Which of 15 crystals that contain zinc has an elastic constant C11 of 187.80 GPa, within 5.00 GPa? We calculate the elastic constant C11 for one candidate at a time. Each run uses PET-OMAD-S in UPET. Previous calculations provide the volume per atom for all candidates. They are listed in the following table.

| candidate | volume per atom (Å³) |
|---|---|
| ZnHg3Se4 (P3m1) | 27.1 |
| Zn2HgTeSe2 (P3m1) | 26.3 |
| Zn3CdSe3S (R3m) | 22.9 |
| LiZnCu2 (Heusler) | 12.1 |
| ZnCd2HgSe2S2 (R3m) | 25.1 |
| Zn4C3 (R-3m) | 12.0 |
| ZnGa2Pt (P-3m1) | 17.4 |
| BaZn2P2 (I4/mmm) | 20.5 |
| K4ZnBiAs (R3m) | 39.5 |
| ZnTe (rock salt) | 22.7 |
| SrZn2Sb2 (P-3m1) | 26.3 |
| Zn2TeS (P3m1) | 23.5 |
| Hf2ZnCuSi4 (P-4m2) | 15.1 |
| CaZn2P2 (P-3m1) | 18.5 |
| ZnSn2S3 (P-3m1) | 20.7 |

For crystals that contain zinc, earlier results link two properties. A larger volume per atom mostly comes with a lower elastic constant C11. We pick candidates with this in mind.

The first candidate is ZnSn2S3. Its elastic constant C11 comes out as 87.10 GPa. Too low. We move to a smaller volume per atom and choose Zn4C3 (12.0 Å³). The result is 187.27 GPa. The tolerance is met. We have found the crystal we were looking for.